We are looking among 9 crystals that contain boron for one with a formation energy of -0.572 eV/atom, give or take 0.090 eV/atom. Candidates are calculated one by one with PBE in Quantum ESPRESSO 7.5. The mean nearest-neighbour distance for each candidate is already known from earlier calculations:

```
candidate,mean nearest-neighbour distance (Å)
BaTiB2O6 (R-3),1.5771
LaIr3B2 (P6/mmm),2.3914
BN (wurtzite),1.5669
Al2BSbAs2 (Cm),2.2835
GaIn2BN4 (Cm),1.8115
TaGe2B (R3m),2.2050
MgHfB4 (Immm),2.0272
NaLiB2O4 (I-4),1.6571
NaBS2 (R3m),2.0593
```

The choice is guided by earlier results for crystals that contain boron, where a larger mean nearest-neighbour distance usually came with a higher formation energy. Our first run is on BaTiB2O6, which gives -2.815 eV/atom. That is too low, so we move to a crystal with a larger mean nearest-neighbour distance: TaGe2B, at 2.2050 Å. It gives 0.573 eV/atom. From the last two runs, a linear estimate suggests a mean nearest-neighbour distance near 1.9928 Å. MgHfB4 is closest among the rest at 2.0272 Å, and it comes out at -0.514 eV/atom. That matches the target of -0.572 eV/atom, and the search ends with this crystal.